Which of 10 crystals that contain niobium has a mean nearest-neighbour distance of 2.13 Å, within 0.02 Å? The mean nearest-neighbour distance is calculated with PBE in GPAW for one candidate at a time. The mean atomic mass of each candidate is already known and is listed below.

| candidate | structure | mean atomic mass (u) |
|---|---|---|
| NbMoCN | P3m1 | 53.72 |
| ZrHfNbN3 | P-3m1 | 67.44 |
| NbNiSi | P4_2/mmc | 59.89 |
| Sr2NbFeO6 | P4/mmm | 42.00 |
| HfNbSi4 | F222 | 63.96 |
| ZrHfNb3CN4 | Imm2 | 61.65 |
| NaLiNbSbS6 | R3 | 43.70 |
| TiNbC | R3m | 50.93 |
| HfNbSi4 | Amm2 | 63.96 |
| TaNb | R-3m | 136.93 |

Previous results for crystals that contain niobium show mean atomic mass and mean nearest-neighbour distance rising mostly together, those with a higher mean atomic mass having a larger mean nearest-neighbour distance. This guides the selection.

The search starts with NbMoCN, which gives 2.20 Å. To bring the value down, a crystal with a lower mean atomic mass is needed. NaLiNbSbS6, with 43.70 u, gives 2.48 Å. Against the rule of thumb, NaLiNbSbS6 moved the value away from the target. The mean atomic mass alone does not decide the result, and the search continues. Since the value is too high, Sr2NbFeO6 is chosen next for its lower mean atomic mass of 42.00 u. It yields 2.12 Å. It is thus the crystal that was looked for.